This section shows how the share of Ti replaced by Hf needed for a band gap of 2.203 eV in Ba2SrTi3O9 (Cmmm) can be found by calculation. We accept a deviation of 0.100 eV and use rSCAN in VASP 6.6.1. These calculations start from crystal structures that had been relaxed with r2SCAN. In the present case, a calculation can be run at 0, 33.3, 66.7 and 100 % only.

We begin at 66.7 % and obtain 2.904 eV. The result exceeds the target. With only one point, the right direction is unknown, so a second calculation follows at 33.3 %. It gives 2.509 eV.

Assuming a straight line through the two most recent points, we expect the target at about 7 %. The run at 0 %, the nearest available setting, gives 2.142 eV. The value agrees with the target of 2.203 eV within the tolerance, which concludes the search after three runs.